**Finding the biaxial strain in the plane normal to [111] that gives InP (zinc blende) the wanted pressure**

Goal: find the biaxial strain in the plane normal to [111] at which the pressure of InP (zinc blende) is 0.46 GPa, give or take 0.20 GPa. The calculations are done with LDA in the unnamed plane-wave code. Runs can only be done at the following settings: -2.5, -2.08, -1.67, -1.25, -0.83, -0.42, +0.42, +0.83, +1.25 and +1.67 %.

Starting at +1.67 %, we get -1.56 GPa. Running +1.25 % next gives -1.18 GPa. The choice of side comes from the fact that stretching a crystal lowers the pressure in it, and the value before it was too low. The last two runs, joined by a straight line, point to about -0.56 %. So we take -0.42 %, the closest available setting, which gives 0.42 GPa. This falls inside the tolerance, so the search is finished.